# The elastic constant C11 of crystals of space group R3m: a search for a wanted value

Among 8 crystals of space group R3m, we look for one whose elastic constant C11 is 87.42 GPa, to within 10.00 GPa. Each candidate is calculated separately with MACE-MPA-0, using MACE 0.3.16. For reference, we list the mean nearest-neighbour distance of each candidate. These values come from earlier calculations.

```
candidate,mean nearest-neighbour distance (Å)
DyTlTeSe,3.08
TaSi7C8,1.92
Al3GaIn3As7,2.53
Ti2Nb2VN5,2.11
Hg5Se2S3,2.62
CoNiSi2Sb2,2.52
HfAlCN,2.18
Al2Ga5As5P2,2.44
```

For crystals of space group R3m, earlier results suggest a simple trend: the mean nearest-neighbour distance and the elastic constant C11 tend to move in opposite directions, so a larger mean nearest-neighbour distance mostly means a lower elastic constant C11. We let this trend guide the search.

We begin with Al2Ga5As5P2, which gives 133.40 GPa. That lies above the target, so we look for a larger mean nearest-neighbour distance. The choice is Al3GaIn3As7, whose mean nearest-neighbour distance is 2.53 Å, and the result is 103.49 GPa. The last two results give a linear estimate. The target should lie at a mean nearest-neighbour distance of about 2.58 Å. Among those left, Hg5Se2S3 is closest at 2.62 Å. It yields 62.16 GPa. So the search ends without a match. Taking the results so far together with the rule that guided the search, the crystal we want should have a mean nearest-neighbour distance between 2.53 Å and 2.62 Å, yet none of the candidates we have not tried falls in that range. The closest we came was Al3GaIn3As7, at 103.49 GPa.